### Finding the strain along [1-100] under uniaxial stress that gives MoS2 (R3m) a chosen volume per atom

At which strain along [1-100] under uniaxial stress does the volume per atom of MoS2 (R3m) reach 17.53 Å³, within 0.02 Å³? Calculations with HSE06+D3 in VASP answer this. Calculations are available only at the following settings: -2, -1, 0, +1 and +2 %.

We start at 0 % and obtain 17.64 Å³.

The value so far is too high. Since stretching a crystal usually gives it more volume, the next setting should lie on the side this indicates, so we try -2 %. It gives 17.44 Å³.

Taking the last two runs and joining them with a straight line, we expect the target at roughly -1.1 %. The closest available setting, -1 %, gives 17.54 Å³.

This is within the tolerance of the target, so the search ends here.